Looking through crystals that contain rhenium for a wanted density

The task is to pick out, from 8 crystals that contain rhenium, a crystal whose density is 7.54 g/cm³ within 0.10 g/cm³. Candidates are run one after another with r2SCAN+D3(BJ)-ATM in the unnamed code. Each candidate's mean atomic mass, known beforehand, is listed below.

```
candidate   structure  mean atomic mass (u)
ReMoS4             Pm                 68.40
NbReMoS6           Cm                 63.05
ReW3Se3S5        P3m1                 94.58
ReW3S8           Pmm2                 82.85
ReMo3Se3S5       P3m1                 72.61
ReMo3S8         P-6m2                 60.88
TaReTeS3         P3m1                 98.49
Ti3ReSe3S5       P3m1                 60.59
```

Within crystals that contain rhenium, earlier results suggest that a higher mean atomic mass mostly means a higher density. Candidates picked with that in mind.

The first crystal calculated is ReMo3Se3S5, giving 6.30 g/cm³. Since the last result is too low, tried ReW3S8 (a higher mean atomic mass, 82.85 u) and got 7.58 g/cm³. This crystal meets the target of 7.54 g/cm³. Search ended after two runs.